Calculations with CHGNet 0.3.0 in the chgnet package are used to find the pressure that brings the mean nearest-neighbour distance of La2ScFeSe6 (Fm-3m) to 2.580 Å within 0.004 Å. Calculations are available only at the following settings: 0, 1, 2 and 3 GPa.

The first run, at 0 GPa, gives 2.591 Å.

With the result too high, the next setting is chosen on the side indicated by physics: pressure usually brings the atoms closer together. The run at 1 GPa returns 2.572 Å. The search ends without a setting that satisfies the tolerance. Between the adjacent settings 0 GPa and 1 GPa the result crosses 2.580 Å, but neither value is close enough. Of the two, 1 GPa comes closest with 2.572 Å. Interpolating linearly, the target would be reached at about 0.6 GPa.